Among 8 sheets that contain sulfur, I looked for one with an effective electron mass of 0.369 mₑ to within 0.030 mₑ, running PBEsol in VASP on one candidate after the other. For each candidate, the band gap from earlier calculations is as follows.

```
candidate    band gap (eV)
Mo4Te3Se4S             1.4
In4TeSe2S              1.3
GeSnS4                 1.0
As4Se5S                0.7
Na2SnH6S6              2.7
Bi4Sb2Te3S6            0.7
Ge2Sn2SeS7             0.8
NbS2Br2                1.6
```

In earlier results for sheets that contain sulfur, the band gap and the effective electron mass mostly rise together. A larger band gap therefore points to a larger effective electron mass, and that guides the choice.

For As4Se5S, the first candidate, the result is 0.104 mₑ. The result is below the target, so I moved to a crystal with a larger band gap, namely GeSnS4 at 1.0 eV. It gives 0.383 mₑ. With this result inside the tolerance, the search is complete after two runs.